GaSb (zinc blende): setting the minimum direct gap by varying the thickness of a film with (110) faces

At which thickness of a film with (110) faces does the minimum direct gap of GaSb (zinc blende) come to 0.69 eV, within 0.03 eV? This was determined from LDA calculations in the unnamed plane-wave code. The available settings are limited to 4.3, 8.6, 12.8 and 17.1 Å.

At 17.1 Å, a value of 0.55 eV is obtained. A result that is too low at the edge of the range leaves only one direction open. Accordingly, 12.8 Å was chosen next, giving 0.68 eV. This falls within the tolerance, so the search is complete after two runs.